# Te (P3_121): finding the biaxial strain in the (0001) plane that gives the wanted mean nearest-neighbour distance

We want the biaxial strain in the (0001) plane that brings the mean nearest-neighbour distance of Te (P3_121) to 2.9095 Å, give or take 0.0009 Å. Calculations with PBE+D3(BJ), run in VASP, are used to find it. Runs can only be done at 0, +1.2, +2.4 and +3.6 %. Nothing in between is available.

We begin at +2.4 %, which gives 2.9044 Å. As the value is too low and a single run gives no direction, the next run is at 0 %. It comes out at 2.9155 Å. A straight line through the last two runs reaches the target at about +1.3 %. The nearest setting available is +1.2 %, which gives 2.9101 Å. That is near enough to 2.9095 Å. Search finished after three runs.